Finding the biaxial strain in the (001) plane that gives Si5GeN8 (I-4) its wanted density

At which biaxial strain in the (001) plane does the density of Si5GeN8 (I-4) reach 3.814 g/cm³, within 0.004 g/cm³? Calculations with SevenNet-l3i5 in SevenNet answer this. Only the settings -0.8, 0, +0.8 and +1.6 % are available for a run, and the search stays within them.

A first run at 0 % returns 3.844 g/cm³. The current result is too high. Since stretching a crystal usually lowers its density, the next run moves to +1.6 %, which gives 3.785 g/cm³. A linear estimate gives about +0.81 %. Since +0.8 % is the nearest available setting, we run it and get 3.814 g/cm³. The result falls within the tolerance, which completes the search.

We now gather the runs described so far into one table, keeping the order in which they are carried out.

```
strain (%)  density (g/cm³)
0                     3.844
1.6                   3.785
0.8                   3.814
```